A screen of crystals that contain aluminium for a target longitudinal speed of sound

The question is which of 12 crystals that contain aluminium has a longitudinal speed of sound of 4.523 km/s, within 0.200 km/s. The longitudinal speed of sound is calculated for one candidate at a time with PBEsol in VASP. The table below lists one value per candidate. That value is the volume per atom, taken from earlier calculations.

```
candidate    structure  volume per atom (Å³)
AlIn4Sb5         I-4m2                33.545
MgAl4CdO8        F-43m                10.068
AlInS3             R3c                19.248
AlGa2SbAs2        P3m1                24.729
Sc2AlInO6           R3                10.998
K2AlF5          P4/mmm                16.131
Al4As2PN            Cm                18.508
ScAl2GaN4          R3m                 9.314
Ti3Al       Cu3Au type                16.006
Al4SbAs2P          I-4                23.709
Al3NiRhIr         P4mm                12.781
Al3CoNiRh         P4mm                12.084
```

For crystals that contain aluminium, the volume per atom and the longitudinal speed of sound tend to move in opposite directions. A larger volume per atom usually means a lower longitudinal speed of sound. The search uses this pattern.

The search starts with AlIn4Sb5. The result is 3.666 km/s.

The result falls short. Next comes AlGa2SbAs2, with a smaller volume per atom of 24.729 Å³. The calculation gives 4.655 km/s.

This crystal meets the target of 4.523 km/s. The search ends here.